**Finding the biaxial strain in the (0001) plane that gives SiSn (P3m1) a chosen minimum direct gap**

For SiSn (P3m1), the question is at which biaxial strain in the (0001) plane the minimum direct gap reaches 0.425 eV, within 0.010 eV. Calculations with PBEsol in GPAW answer it one run at a time. Only the following settings can be computed: -1.5, -1, -0.5 and 0 %.

The first run, at −1 %, gives 0.358 eV. Since the result lies below the target and one run says nothing about the trend, a second run follows at −0.5 %. The result is 0.290 eV. If the result changed in a straight line, the target would lie at about −1.49 %. The run at −1.5 %, the nearest available setting, gives 0.427 eV. This run, at −1.5 %, gives 0.427 eV and meets the target. In all, three runs were needed.